### Finding the right biaxial strain in its plane for a target minimum direct gap of WMoSe4 (single layer)

The question here: at what biaxial strain in its plane does the minimum direct gap of WMoSe4 (single layer) reach 1.287 eV, within 0.010 eV? We answer it with WC calculations in GPAW. In this set of calculations, runs are possible at 0, +1, +2 and +3 % and nowhere in between.

A first run at 0 % comes out at 1.536 eV. We started at the edge of the range and landed too high. From here the search can only go one way, so we try +1 %. This gives 1.464 eV. Going by a straight line through the two latest runs, the target sits at about +3.5 %. We run at +3 % and obtain 1.283 eV. That meets the target, so we stop after three runs.